Among 10 crystals of space group C222, we seek one whose minimum optical phonon frequency is 136 cm⁻¹, to within 4 cm⁻¹. Each candidate is calculated in turn with PET-OMat-S, using UPET 0.3.1. We begin from the values of bulk modulus found in earlier calculations, which are given for each candidate in the table.

```
candidate	bulk modulus (GPa)
Nb2CrSi6	177.1
Al2SbAs	57.4
TaW2Si6	203.4
Zr2NbGe6	118.7
ZnPtSn8	46.1
HfVMo2O8	172.5
GaInSb2	47.5
Zr2CoNi2RuSi4	171.5
Ta3Si4As2	162.5
ZrTi2NbO8	173.9
```

Since earlier results for crystals of space group C222 show that a higher bulk modulus mostly accompanies a higher minimum optical phonon frequency, we let the bulk modulus guide the choice.

The search starts at Al2SbAs, whose calculated minimum optical phonon frequency is 71 cm⁻¹. As the result is too low, we proceed to Ta3Si4As2, whose bulk modulus of 162.5 GPa is higher. The calculation gives 98 cm⁻¹. The result falls short of the target. We therefore turn to TaW2Si6, whose bulk modulus is higher at 203.4 GPa, and obtain 135 cm⁻¹. This crystal is therefore the one sought, and the search ends here.